# Finding the share of La replaced by Y that gives La3AlO6 (Cmc2_1) a chosen mean nearest-neighbour distance

Which share of La replaced by Y gives La3AlO6 (Cmc2_1) a mean nearest-neighbour distance of 1.9942 Å, within 0.0020 Å? We find out by calculation with PBEsol in VASP. Runs are available only at 0, 33.3, 66.7, 83.3 and 100 %.

At 33.3 %, the first run yields 2.0159 Å. The value lies above the target. One point does not fix the direction. So we try 0 % next, which gives 2.0604 Å. We moved in the wrong direction. The next setting, 66.7 %, lies on the other side. The result is 2.0001 Å. We moved in the right direction, but too little. The next setting, 83.3 %, goes further. The result is 1.9939 Å. That result is close enough to the target of 1.9942 Å. The search stops here. Interpolation gives about 82.5 % as the setting for exactly 1.9942 Å.